Which of 10 crystals that contain oxygen has a formation energy of -0.88 eV/atom, within 0.08 eV/atom? We calculate the formation energy for one candidate at a time, with revPBE+D3(BJ) in SIESTA 5.4.2. The table below shows the volume per atom for each candidate, taken from earlier calculations.

| candidate | structure | volume per atom (Å³) |
|---|---|---|
| AlIn3O6 | R3 | 11.88 |
| RbClO3 | R3m | 17.91 |
| Cs2IBrO6 | Cm | 20.50 |
| ZnCu2O4 | I4_1/amd | 10.86 |
| In2O3 | R-3c | 13.29 |
| Al3InO6 | R3 | 9.52 |
| ZnAu2O4 | I4_1/amd | 13.99 |
| AlInO3 | R3c | 10.23 |
| Al2O3 | R-3c | 8.52 |
| Ga2O3 | C2/m | 10.88 |

We draw on earlier results for crystals that contain oxygen. In these, a larger volume per atom mostly means a higher formation energy. That steers the choice.

1. We start with ZnCu2O4. The result is -0.54 eV/atom.
2. Too high. Al3InO6 has a smaller volume per atom, 9.52 Å³. Its result is -2.60 eV/atom.
3. The result lies below the target. The next candidate needs a larger volume per atom. We take AlInO3 (10.23 Å³) and get -2.27 eV/atom.

Compare the remaining candidates with the range from 10.23 Å³ to 10.86 Å³. The results so far and the search rule put the wanted volume per atom inside this range. No untried candidate lies inside it. The search therefore ends without a result. Of the crystals computed, ZnCu2O4 gives the closest value, -0.54 eV/atom.